The target is a longitudinal speed of sound of 3.8 km/s, with a tolerance of 0.1 km/s. We compute candidates from 12 crystals with the half-Heusler structure one after the other, using PBEsol in GPAW. The following table gives the known mean atomic mass of each candidate:

```
candidate	mean atomic mass (u)
TiNiSn	75.09
LiAlSi	20.67
InAgAu	139.89
LiGaSi	34.92
NaAlGe	40.87
TiPtSi	90.34
YNiSb	89.79
TiPdSi	60.79
HfNiSn	118.63
NbCoGe	74.82
LuZnSn	119.69
VIrSi	90.42
```

Among crystals with the half-Heusler structure, a higher mean atomic mass has mostly gone together with a lower longitudinal speed of sound in earlier results, and the search makes use of this.

We start with NbCoGe. The calculation gives 6.4 km/s.

The result lies above the target. We move to a higher mean atomic mass and choose InAgAu (139.89 u), which yields 2.9 km/s.

The last two results define a line that meets the target at a mean atomic mass of roughly 123.16 u. We choose LuZnSn, with 119.69 u, and get 3.4 km/s.

From a linear estimate through the last two points, the target lies at a mean atomic mass of about 103.53 u. VIrSi, at 90.42 u, comes closest and returns 5.8 km/s.

Drawing a straight line through the last two results, we expect the target at a mean atomic mass of about 114.81 u. The nearest candidate left is HfNiSn (118.63 u), which yields 4.9 km/s.

After five runs, we stop the search. Judging from the results and the rule that guides the search, the wanted crystal has a mean atomic mass between 118.63 u and 119.69 u. No remaining candidate has a mean atomic mass in this interval. Of the computed crystals, LuZnSn comes closest, with 3.4 km/s.